Task: find the share of Cd replaced by Zn that gave CdCN2 (R-3m) a volume per atom of 12.3 Å³, to within 0.1 Å³. The calculations were done with r2SCAN in the unnamed code. Only 0, 33.3, 66.7 and 100 % were open to calculation, so the answer had to be chosen from among these values.

The first run, at 0 %, gave 13.2 Å³. With the first run at the end of the available range and its result too high, every remaining candidate lay on one side. We took 66.7 % next and obtained 11.4 Å³. According to a straight line through the two latest points, the target lay near 33 %. A run at 33.3 %, as close to this as possible, gave 12.3 Å³. With the result inside the tolerance around the target of 12.3 Å³, the search finished after three runs.